## Screening crystals that contain germanium for a given maximum zone-centre phonon frequency without LO shift

Target: a maximum zone-centre phonon frequency without LO shift of 122.7 cm⁻¹, within 30.0 cm⁻¹. Candidates: 11 crystals that contain germanium. Each is calculated in turn with PET-OMat-S+D3(BJ) in UPET. The table below gives the volume per atom of every candidate. These values come from earlier calculations.

```
candidate	volume per atom (Å³)
Hf3Ge3N8 (Pm)	14.341
Si3Ge3N8 (R-3m)	9.087
ZnCu2GeSe4 (I-4)	21.605
HfGe5N8 (R-3m)	10.648
Sr6GeO8 (Fm-3m)	16.856
CsRbGe2I6 (P4/mmm)	41.084
Zr3Ge3N8 (Imm2)	12.194
SrScGeH (P-6m2)	20.227
ZrPtGe (half-Heusler)	19.339
Ru4SiGe3 (R3)	13.808
GeSnSe2S2 (Pm)	22.615
```

For crystals that contain germanium, earlier results indicate that the maximum zone-centre phonon frequency without LO shift is mostly lower where the volume per atom is larger. The search uses this to decide which candidate to try.

The search starts with Si3Ge3N8. The result is 897.7 cm⁻¹. This is too high. The next candidate is GeSnSe2S2, whose volume per atom is larger, at 22.615 Å³. It gives 324.9 cm⁻¹. Too high. Next is a crystal with a larger volume per atom, CsRbGe2I6 at 41.084 Å³. Result: 126.0 cm⁻¹. This is the crystal searched for. The search ends.